# Adjusting biaxial strain in the (0001) plane to set the mean nearest-neighbour distance of TiTeSe (P-6m2)

The question was at which biaxial strain in the (0001) plane the mean nearest-neighbour distance of TiTeSe (P-6m2) reached 2.6775 Å, within 0.0020 Å. It was answered with rev-vdW-DF2 calculations in VASP. Runs were available for -1.5, 0, +1.5 and +3 %, and only for these.

A first run was made at 0 %. It gave 2.6857 Å.

−1.5 % was run next and gave 2.6765 Å. It lay on the side indicated by physics, since stretching a crystal usually moves its atoms apart and the value so far had been too high.

This lay close enough to 2.6775 Å, and the search was ended after two runs.

Interpolation between the runs put exactly 2.6775 Å at about −1.34 %.